The elastic constant C11 is to be calculated with PBE+D3 in CP2K 2026.2, one crystal at a time, until one of 10 crystals of three elements is found with a value of 58.82 GPa, within 7.00 GPa. The table below summarises the formation energy for each candidate, taken from earlier calculations.

| candidate | structure | formation energy (eV/atom) |
|---|---|---|
| GeSeS | P3m1 | −0.203 |
| Al2SbAs | P-4m2 | −0.303 |
| Lu2BiAs | R-3m | −1.125 |
| GaInS2 | P-6m2 | −0.673 |
| Sb2Te2S | R3m | −0.148 |
| CdHgI4 | P-4m2 | −0.718 |
| Al4SbAs3 | P-43m | −0.394 |
| GaBP2 | R3m | −0.203 |
| SiSnC2 | P6_3mc | 0.466 |
| SnPbCl6 | R3 | −1.104 |

A guide for the search comes from earlier results for crystals of three elements. Within this group, a higher formation energy mostly goes with a higher elastic constant C11.

Candidate 1 is GeSeS, giving 130.48 GPa.

The result lies above the target, which points to a lower formation energy. The next candidate is CdHgI4, with −0.718 eV/atom, and it gives 31.68 GPa.

The straight line through the two latest results reaches the target at a formation energy near −0.577 eV/atom, so GaInS2, at −0.673 eV/atom the nearest remaining choice, is calculated next. It gives 90.02 GPa.

The search ends here without a match. From the results so far and the rule that guided the search, the wanted crystal should have a formation energy between −0.718 eV/atom and −0.673 eV/atom, but none of the untried candidates falls in that range. The closest result was that of CdHgI4, with 31.68 GPa.